The question addressed is which pressure brings the minimum direct gap of Cs2Pb2I3Cl3 (Pmm2) to 1.776 eV, within 0.007 eV. Answers are obtained from PBE calculations carried out in VASP 6.6.1. Within this study, a crystal can be evaluated at 0, 0.5, 1 and 1.5 GPa only.

At 0 GPa, the initial calculation yields 1.911 eV. The initial calculation was made at an extreme setting and produced a value above the target. This leaves only settings on one side, and the search proceeds to 0.5 GPa, for which the result is 1.857 eV. Although the change was in the right direction, the target was not reached. Continuing to 1 GPa yields 1.814 eV. The last two results, joined by a straight line, point to about 1.44 GPa. Calculation at the nearest available setting, 1.5 GPa, returns 1.779 eV. The result lies within the tolerance, so the search is concluded.